The pressure required for a given maximum zone-centre phonon frequency without LO shift of LaB6 (Pm-3m)

For LaB6 (Pm-3m), the pressure is sought at which the maximum zone-centre phonon frequency without LO shift equals 1333 cm⁻¹, within 4 cm⁻¹. Calculations with PBEsol, carried out in VASP, provide the answer. The available settings are restricted to 0, 2, 4, 6 and 8 GPa, and no intermediate values can be computed.

At 0 GPa, the starting point, the result is 1294 cm⁻¹. The search began at a setting at the edge of the range, where the value proved too low. This leaves settings on a single side, of which 4 GPa comes next. Its result is 1331 cm⁻¹. This value lies within the tolerance, so no further runs are needed.